# Setting the band gap of C (diamond): a search over thickness of a hydrogen-capped film with (110) faces

Target: a band gap of 2.993 eV for C (diamond), within 0.040 eV. Variable: thickness of a hydrogen-capped film with (110) faces. Method: HSE06 in VASP 6.6.1. Geometry relaxation was done separately, with PBE. The available settings are limited to 3.8, 6.3, 8.8 and 11.4 Å.

First run, at 3.8 Å: 3.585 eV. Run one sat at the edge of the available settings and came out too high. With one side left to search, 8.8 Å is next. Result: 2.826 eV. The results at 3.8 Å and 8.8 Å enclose the target, so 6.3 Å, which lies between them, is tried next. Result: 3.007 eV. This meets the target of 2.993 eV within tolerance, so no further runs are needed.